Calculations with revPBE+D3(BJ) in CP2K 2026.2 are used to find at which biaxial strain in the (10-10) plane the in-plane stress of AlN (wurtzite) comes to -4.378 GPa, within 0.400 GPa. The available settings are -1, -0.5, +0.5 and +1 %. No other settings can be run.

A first calculation at +0.5 % yields 2.017 GPa. The value so far is too high. Since more stretching needs more tensile stress, the next setting is -1 %. It gives -4.121 GPa. This value is within the tolerance of the target. The search took two runs in total.